The task was to find which of 9 crystals that contain zirconium has a shear modulus of 19.00 GPa, within 2.00 GPa. The shear modulus was calculated for one candidate at a time with PET-OMat-S in UPET.

The table below records the formation energy of each candidate, as obtained in earlier calculations.

```
candidate,structure,formation energy (eV/atom)
ZrNi,CsCl type,-0.361
Zr7HfSi8,C2,-0.924
Zr2PtWSi4,Pm,-0.542
ZrHfCu2Si4,P4mm,-0.488
ZrTiNi8As4,Cmmm,-0.483
ZrHf4Ti2IrSi8,Pm,-0.715
ZrTiN,Pmn2_1,-1.278
Zr2Hf2NbN5,Cm,-1.657
Zr2NbRu3Si3,Amm2,-0.836
```

Previous results for crystals that contain zirconium had shown that a higher formation energy was mostly accompanied by a lower shear modulus, and the next pick was based on this. The search started with Zr2NbRu3Si3, which gave 91.36 GPa. Too high. The next candidate, ZrNi, had a higher formation energy (-0.361 eV/atom) and gave 18.28 GPa. This crystal satisfied the criterion, and the search was closed.